## Looking through crystals of three elements for a target band gap

The question was which of 12 crystals of three elements comes to a band gap of 1.083 eV, within 0.200 eV. I calculated the band gap one candidate at a time with HSE06 in VASP 6.6.1. I should add that the structures used here had already been relaxed with PBEsol.

The table below lists the mean atomic mass of each candidate, which was already known.

| candidate | structure | mean atomic mass (u) |
|---|---|---|
| Zr3HfO8 | C2/c | 48.35 |
| TaFeO4 | I-4m2 | 50.13 |
| Cd2AsCl | P3m1 | 83.80 |
| BaVS3 | P6_3/mmc | 56.89 |
| NbRuSb | half-Heusler | 105.25 |
| Pb3Te2Se | I4/mmm | 159.30 |
| Ga2InN3 | P-3m1 | 49.38 |
| Li3TaS4 | P-43m | 41.25 |
| Sc3GaO6 | R3 | 30.06 |
| ScMn3S4 | R-3m | 42.25 |
| BPO4 | I-4 | 17.63 |
| Pb4Se3S | I4/mmm | 137.22 |

Since earlier results for crystals of three elements show that a higher mean atomic mass mostly comes with a smaller band gap, I let this guide the choice.

For BPO4, the first one I calculated, the result was 9.396 eV. Since the result was above the target, I moved to Pb4Se3S, with a higher mean atomic mass of 137.22 u, and got 0.633 eV. This was too low, which called for a lower mean atomic mass. I chose NbRuSb at 105.25 u, and the result was 1.024 eV. That makes this crystal the one being looked for, and the search stops here.